## Searching crystals that contain bismuth for a given density of states near the Fermi level

The goal is to find, among 11 crystals that contain bismuth, a crystal whose density of states near the Fermi level is 0.523 states/eV per atom to within 0.010 states/eV per atom. The density of states near the Fermi level was computed with r2SCAN+rVV10 in the unnamed code, candidate by candidate.

The table lists the mean atomic mass of each candidate, which was known beforehand:

| candidate | structure | mean atomic mass (u) |
|---|---|---|
| AgAuSn6Bi2 | C2 | 143.51 |
| LaInBi | I4_1md | 154.24 |
| SiPbBi2 | R3m | 163.31 |
| ZnBi2 | I4/mmm | 161.11 |
| BiI | zinc blende | 167.94 |
| Cd4Bi2O | I4/mmm | 126.23 |
| AuPdSn6Bi2 | C2 | 143.36 |
| Ba2TaBiO6 | P4/mmm | 76.06 |
| CuAuSn6Bi2 | C2 | 139.07 |
| NiCu2Bi | Heusler | 98.69 |
| TaPb2BiO6 | P4/mmm | 90.03 |

Earlier results for crystals that contain bismuth show that a higher mean atomic mass mostly goes with a higher density of states near the Fermi level, so that's a useful guide for picking the next candidate. Starting with ZnBi2, the calculated density of states near the Fermi level is 0.434 states/eV per atom. Too low means going to a higher mean atomic mass. For BiI (mean atomic mass 167.94 u) the result is 1.221 states/eV per atom. From the last two results, a linear estimate gives a mean atomic mass of about 161.88 u. Of the remaining crystals, SiPbBi2 is nearest with 163.31 u. Its result is 0.482 states/eV per atom. After three runs, I have to report that the search came up empty. The results and the search rule both point to a mean atomic mass somewhere between 163.31 u and 167.94 u, and there's no untried candidate in that interval. SiPbBi2's value of 0.482 states/eV per atom was the nearest we got.